# The pressure needed for a target mean nearest-neighbour distance in TiNbW2C4 (Pmm2)

For TiNbW2C4 (Pmm2) we search for the pressure that gives a mean nearest-neighbour distance of 2.1741 Å within 0.0020 Å. Each run is a SevenNet-l3i5 calculation in SevenNet. Only 0, 5, 10 and 15 GPa are available as settings for a run.

The first run, at 0 GPa, gives 2.2036 Å.

The current result is too high. It helps to recall that pressure usually brings the atoms closer together. Following that, we moved to 5 GPa, with a result of 2.1876 Å.

Drawing a straight line through the last two points puts the target near 9.2 GPa. So we go to 10 GPa, which gives 2.1728 Å.

That is within the tolerance, so the search ends here.